On the effective electron mass of crystals that contain tin and the choice of a crystal with a set value

To find which of 11 crystals that contain tin reaches an effective electron mass of 0.16 mₑ to within 0.03 mₑ, candidates were calculated in turn using PBE as implemented in GPAW 26.7.0. The crystal structures used in these calculations had previously been relaxed with PBEsol.

Values of the minimum direct gap from earlier calculations are available for all candidates and are given in the table.

| candidate | structure | minimum direct gap (eV) |
|---|---|---|
| SnTeO4 | Pnma | 1.60 |
| Ge2SnN4 | R3m | 1.03 |
| SiGe2SnO8 | Pmmm | 1.60 |
| Ge2SnO6 | C2 | 2.79 |
| HfZn2SnO6 | R3 | 2.76 |
| BaHf2SnO6 | Pmm2 | 3.25 |
| Li4SnO4 | P-1 | 2.65 |
| Cd3SnTeSe3 | P3m1 | 0.71 |
| ZnSnO3 | C2/m | 0.78 |
| Li8SnO6 | P6_3cm | 2.43 |
| SiGeSn2O6 | R3 | 3.07 |

Among crystals that contain tin, a larger minimum direct gap has in earlier results mostly gone with a larger effective electron mass, which served as a guide in choosing the next candidate.

The first candidate is BaHf2SnO6, whose effective electron mass comes out as 0.87 mₑ. This is too high, so a crystal with a smaller minimum direct gap is taken next: Ge2SnN4, with a minimum direct gap of 1.03 eV. It gives 0.15 mₑ. This crystal is therefore the one that was sought, and the search ended there.